We search 10 crystals of space group Cmmm for a minimum direct gap of 2.004 eV, allowing a tolerance of 0.100 eV. Each candidate is treated individually with VASP at the PBEsol level.

The following table gives the formation energy of the candidates, taken from previous calculations.

| candidate | formation energy (eV/atom) |
|---|---|
| K3TaNb2O9 | -2.681 |
| Na2YTe2F | -1.651 |
| BaCaZr2O6 | -3.331 |
| Sr2OF2 | -3.240 |
| Si2SnPbO8 | -1.913 |
| Ba2SrZr3O9 | -3.384 |
| Sr3HfPb2O9 | -2.299 |
| LiAlF4 | -3.368 |
| Nb2O5 | -2.745 |
| TiSi3O8 | -2.840 |

The choice of the next candidate is informed by earlier results for crystals of space group Cmmm, in which the minimum direct gap tends to be smaller where the formation energy is higher.

We begin with Na2YTe2F, for which the minimum direct gap comes out as 1.224 eV. With the result too low, Si2SnPbO8 is selected for its lower formation energy (-1.913 eV/atom). Its calculated value is 0.904 eV. The result for Si2SnPbO8 moved away from the target, contrary to the rule of thumb, indicating that the formation energy is not the only factor. The search continues. With the result too low, K3TaNb2O9 is selected for its lower formation energy (-2.681 eV/atom). Its calculated value is 1.975 eV. This identifies the crystal sought, and no further candidates need to be examined.